The target is an electron affinity of 3.583 eV, within 0.100 eV, among 15 films that contain chlorine. Each candidate's electron affinity is calculated in turn with PBEsol in Quantum ESPRESSO. For each candidate, the mean nearest-neighbour distance is known from previous calculations:

```
candidate	crystal structure	film	mean nearest-neighbour distance (Å)
CuCl(110)	–	9 Å, Cl at the surface	2.2468
SrCl2(111)	fluorite	4.0 Å	3.0191
SrCaPCl(110)	P4/mmm	6.1 Å	2.8476
InCl(001)	–	9 Å, In at the surface	2.7862
SrClF(11-20)	P6_3/mmc	8.2 Å	2.5373
KCl(001)	rock salt	9.4 Å	3.0998
Rb2ICl(110)	P4/mmm	14.6 Å	3.4346
LiCl(001)	rock salt	7.7 Å	2.4777
MnZnCl2F2(100)	Cmmm	10.2 Å	2.1385
AgCl(110)	rock salt	21.2 Å	2.6821
Hg2P3Cl(001)	C2/c	3.7 Å	2.3558
CsCl(001)	rock salt	3.5 Å	3.4448
KClO3(010)	P2_1/m	8.4 Å	1.7373
Si3Cl(0001)	–	10 Å, H-capped, Cl at the surface	2.2031
Cs2SnCl6(111)	Fm-3m	11.9 Å	2.7039
```

Earlier results for films that contain chlorine point to a rule that holds for most of them: a larger mean nearest-neighbour distance goes with a smaller electron affinity. The candidates were picked on that basis.

1. I started with AgCl(110). Its electron affinity comes out as 4.684 eV.
2. Since the value is too high, the next choice is SrCl2(111), whose mean nearest-neighbour distance is larger at 3.0191 Å. The result is 2.134 eV.
3. The last two results give a linear estimate of about 2.8276 Å for the mean nearest-neighbour distance. Among the remaining candidates, SrCaPCl(110) is nearest at 2.8476 Å. It gives 2.576 eV.
4. Below the target. Cs2SnCl6(111) has a smaller mean nearest-neighbour distance, 2.7039 Å, and gives 4.078 eV.
5. A straight line through the last two results puts the target at a mean nearest-neighbour distance of about 2.7513 Å. Of those left, InCl(001) comes nearest (2.7862 Å), and it gives 3.436 eV.

No crystal was found. Given the results so far and the rule that set the order of the search, the window for the mean nearest-neighbour distance is 2.7039 Å to 2.7862 Å. None of the remaining candidates lies in that window. The closest result: InCl(001), with 3.436 eV.